The task is to find the strain along [001] under uniaxial stress that brings the minimum direct gap of GaP (zinc blende) to 2.740 eV within 0.020 eV. To this end, calculations were performed with HSE06 in VASP. Prior to these calculations, the crystal structures had been relaxed with r2SCAN. It should be noted that results can be obtained only at 0, +1.5, +3 and +4.5 %.

The initial run was made at +3 % and produced 2.621 eV.
As the value is too low and the direction of the dependence is not yet known, a second run followed at +4.5 %, with the result 2.501 eV.
A linear estimate from the last two results places the target at about +1.5 %. The run was made at +1.5 %, the closest setting available, and yielded 2.729 eV.
This value agrees with the target of 2.740 eV within the tolerance, and the search ends here.

The runs described above are listed below in the order in which they were carried out.

| strain (%) | minimum direct gap (eV) |
|---|---|
| 3 | 2.621 |
| 4.5 | 2.501 |
| 1.5 | 2.729 |